Which of the crystals of space group Cmm2 meets a target density

The task is to find which of 13 crystals of space group Cmm2 has a density of 5.00 g/cm³, to within 0.20 g/cm³. Calculations with PBE in the unnamed plane-wave code give the density of one candidate at a time. For every candidate, the mean atomic mass is available beforehand and appears in the table below.

```json
[
  {"candidate": "ZrH6", "mean atomic mass (u)": 13.9},
  {"candidate": "Mg2Si3N3", "mean atomic mass (u)": 21.9},
  {"candidate": "Mg3Sn2N2", "mean atomic mass (u)": 48.3},
  {"candidate": "C", "mean atomic mass (u)": 12.0},
  {"candidate": "In3Sb2As", "mean atomic mass (u)": 110.5},
  {"candidate": "BAs", "mean atomic mass (u)": 42.9},
  {"candidate": "Na2H5", "mean atomic mass (u)": 7.3},
  {"candidate": "As", "mean atomic mass (u)": 74.9},
  {"candidate": "Ga2Ge2O3", "mean atomic mass (u)": 47.5},
  {"candidate": "SiC", "mean atomic mass (u)": 20.0},
  {"candidate": "Be2SbP3", "mean atomic mass (u)": 38.8},
  {"candidate": "NiPt3Si4", "mean atomic mass (u)": 94.5},
  {"candidate": "SnO2", "mean atomic mass (u)": 50.2}
]
```

Earlier results for crystals of space group Cmm2 show that those with a higher mean atomic mass mostly have a higher density, and this guides the choice of the next candidate. For the first candidate, Ga2Ge2O3, the calculation gives 5.38 g/cm³. Too high, so we pick a crystal with a lower mean atomic mass. The choice is BAs, at 42.9 u, which gives 5.12 g/cm³. This crystal is the one the search looks for, so the search ends.